Locating the biaxial strain in its plane at which CrGeTe3 (single layer) reached the desired mean nearest-neighbour distance

Calculations with TPSS in VASP 6.6.1 were made to find at which biaxial strain in its plane the mean nearest-neighbour distance of CrGeTe3 (single layer) would come to 2.6411 Å, with a tolerance of 0.0020 Å. Calculations could be performed at 0, +1.2, +2.4 and +3.6 %, and at these settings alone.

The search began at 0 %, where the value came out at 2.6086 Å. Because stretching a crystal usually moves its atoms apart, and the value up to this point was too low, +2.4 % was taken as the next setting. It yielded 2.6294 Å. By a linear estimate through the last two points, the target lay at about +3.7 %. At +3.6 %, the nearest setting that could be used, the result was 2.6403 Å. The result was therefore close enough to the target of 2.6411 Å, and no further runs were made.